## Searching crystals of three elements for a given transverse speed of sound

Which of these 11 crystals of three elements has a transverse speed of sound of 1.83 km/s, within 0.09 km/s? We find out by calculating one candidate after another with r2SCAN in VASP. From earlier calculations, the mean nearest-neighbour distance of each candidate is already known:

| candidate | structure | mean nearest-neighbour distance (Å) |
|---|---|---|
| ScPdSb | half-Heusler | 2.7489 |
| Ga2GeSe | I-42d | 2.4565 |
| Pb4Te3S | Pm-3m | 3.2037 |
| ZrHf3N4 | Pm-3m | 2.2653 |
| Cs2PtH6 | Fm-3m | 1.9964 |
| Cd4SeS3 | P-43m | 2.5653 |
| TiAl2O5 | Cmcm | 1.8498 |
| Ga4PN3 | P-43m | 2.0359 |
| InAlN2 | P3m1 | 1.9508 |
| ReMoO6 | P4mm | 1.8194 |
| PbTiO3 | cubic perovskite | 2.1269 |

Among crystals of three elements, a larger mean nearest-neighbour distance has mostly gone with a lower transverse speed of sound in earlier results, so the search uses that. ZrHf3N4 first. Its transverse speed of sound is 3.72 km/s. Too high. So next a crystal with a larger mean nearest-neighbour distance: ScPdSb, whose mean nearest-neighbour distance is 2.7489 Å. It gives 2.68 km/s. The last two results, on a straight line, point to a mean nearest-neighbour distance of about 3.1441 Å. Pb4Te3S is closest with 3.2037 Å and gives 1.86 km/s. So this is the crystal we were looking for.